## A search among films with (110) faces that contain oxygen for a given ionisation energy

Among 8 films with (110) faces that contain oxygen, a crystal is sought whose ionisation energy lies within 0.200 eV of 5.080 eV. The ionisation energy is obtained candidate by candidate from PBE calculations in CP2K. Prior to these calculations, the crystal structures had been relaxed with r2SCAN.

Earlier calculations give the following values of the band gap for the candidates.

| candidate | crystal structure | film | band gap (eV) |
|---|---|---|---|
| LaSO(110) | Cmce | 10.7 Å | 1.8 |
| LuPO4(110) | I4_1/amd | 7.2 Å | 4.5 |
| SiO2(110) | I-42d | 10.6 Å | 4.2 |
| SiGeO4(110) | I4_1md | 4.3 Å | 3.2 |
| ZrHfO4(110) | I4_1/a | 7.1 Å | 3.7 |
| Li2SiO3(110) | Cmc2_1 | 13.7 Å | 4.5 |
| Li2VO2F(110) | C2/m | 7.9 Å | 0.5 |
| Ba2YTaO6(110) | Fm-3m | 11.9 Å | 2.4 |

Within films with (110) faces that contain oxygen, earlier results suggest that the ionisation energy is mostly higher where the band gap is larger. The candidates are chosen with this in mind. The first candidate is Li2VO2F(110), whose ionisation energy comes out as 3.250 eV. Since the value falls short of the target, the next candidate was chosen with a larger band gap. This is LaSO(110), at 1.8 eV, and the result was 3.502 eV. The result lies below the target. Accordingly, SiGeO4(110) was selected, whose band gap of 3.2 eV is larger. Its calculation yielded 8.896 eV. From a linear estimate through the last two points, a band gap of about 2.2 eV is expected to meet the target. Ba2YTaO6(110), with 2.4 eV, lies closest, and it gave 5.216 eV. This crystal meets the requirement, and the search is accordingly closed.